Among 13 crystals that contain indium, we look for one with a maximum zone-centre phonon frequency without LO shift of 580 cm⁻¹ within 20 cm⁻¹, calculating the maximum zone-centre phonon frequency without LO shift with MACE-MPA-0 in MACE for one candidate at a time.

The following table shows the mean nearest-neighbour distance of each candidate, taken from earlier calculations.

```
candidate             mean nearest-neighbour distance (Å)
InCu4Ag (P-6m2)                                      2.57
In6AsP2N3 (P3m1)                                     2.31
AlInAs2 (P-4m2)                                      2.54
CrInH2O4 (Pm)                                        1.42
GaIn3S6 (R3)                                         2.51
Ca2LiInO4 (P4/mmm)                                   2.15
Sc2GaIn2N5 (R3m)                                     2.26
KInSn2O6 (P4/mmm)                                    2.19
Y3Sc2In3O12 (R3)                                     2.15
Ga3InCd2O8 (R-3m)                                    2.07
CrInO3 (Pna2_1)                                      2.05
YSc3Ga3In2Sb9 (P31m)                                 2.91
Sc2AlInN4 (I-4m2)                                    2.15
```

Among crystals that contain indium, a larger mean nearest-neighbour distance mostly goes with a lower maximum zone-centre phonon frequency without LO shift, according to earlier results. The search uses this to pick the next candidate. The search starts at KInSn2O6, whose maximum zone-centre phonon frequency without LO shift is 715 cm⁻¹. We continue with Sc2GaIn2N5, whose mean nearest-neighbour distance is larger at 2.26 Å, because the last result is too high. This yields 570 cm⁻¹. This crystal meets the target of 580 cm⁻¹, and the search stops.